It is to be determined at which share of S replaced by Se the lattice parameter a of PtS2 (single layer) is 3.7148 Å, with a tolerance of 0.0060 Å. GFN1-xTB calculations in tblite are used for this. For this question, results can be obtained at 0, 37.5, 62.5, 75 and 100 % only.

A first run was made at 37.5 %, giving 3.6286 Å. As the value is too low and the direction could not yet be judged, a second run was carried out at 75 %. A value of 3.6766 Å was obtained.

Since the last step moved in the right direction but fell short, a run further on, at 100 %, was made and gave 3.7167 Å. This agrees with the target of 3.7148 Å within the tolerance. The search is therefore completed, after three runs. Interpolation between the runs places the exact value of 3.7148 Å at about 98.8 %.